The question here is the strain along [010] under uniaxial stress at which the volume per atom of TiO2 (C2/m) comes to 11.88 Å³, within 0.01 Å³. It is answered by calculations with Buckingham in LAMMPS. Calculations can be done at -2, -1, 0, +1 and +2 % and at no other setting.

The search begins at +2 %, with a result of 12.06 Å³. It is known that stretching a crystal usually gives it more volume. With the current value too high, the search continues at +1 %, which yields 12.00 Å³. A straight line through the two latest results crosses the target near -1.0 %. The closest available setting is -1 %, and it yields 11.88 Å³. This agrees with 11.88 Å³ to within the tolerance, and the search is complete.